Calculations with PBE in VASP 6.6.1 were made, one candidate at a time, to find which of 11 crystals of space group P4/nmm reached a maximum zone-centre phonon frequency without LO shift of 592 cm⁻¹, within 30 cm⁻¹.

The table below gives the mean atomic mass of every candidate, which was known beforehand.

| candidate | mean atomic mass (u) |
|---|---|
| SrBrF | 62 |
| LaZnPO | 63 |
| SrGeN2 | 47 |
| TiCu | 56 |
| NaLaSO | 52 |
| YScN2 | 40 |
| TiNiSi | 45 |
| NiMo | 77 |
| LiScCoH5 | 14 |
| WSiAs | 96 |
| WO3 | 58 |

For crystals of space group P4/nmm, a higher mean atomic mass had mostly coincided with a lower maximum zone-centre phonon frequency without LO shift in earlier results, so candidates were selected with this in mind. First, LaZnPO was calculated, with a result of 436 cm⁻¹. As the result lay below the target, TiCu was taken next for its lower mean atomic mass of 56 u, and it gave 298 cm⁻¹. Against the rule of thumb, the result for TiCu lay further from the target than before. The mean atomic mass therefore did not account for everything, and the search proceeded. Since the result was too low, the next candidate was chosen with a lower mean atomic mass. This was YScN2 (40 u), which gave 598 cm⁻¹. With this result the crystal being looked for had been found, after three runs.